Adjustment of pressure to obtain a prescribed linear thermal expansion coefficient at 300 K for Au (fcc)

This section describes a search for the pressure that brings the linear thermal expansion coefficient at 300 K of Au (fcc) to 13.1 ×10⁻⁶/K, with a tolerance of 0.3 ×10⁻⁶/K. All runs use PET-OMAD-S in UPET. Runs are restricted to the settings 0, 3, 6 and 12 GPa.

At 12 GPa, a value of 10.8 ×10⁻⁶/K is obtained in the first run. The first run was made at the extreme setting of the range, and the value obtained there was too low. Only settings on one side remain, so 3 GPa is run next. It gives 15.1 ×10⁻⁶/K. The last two runs are joined by a straight line, which meets the target at roughly 7.2 GPa. A run at 6 GPa, the nearest available setting, yields 13.2 ×10⁻⁶/K. This result is accepted as within the tolerance, and the search is concluded.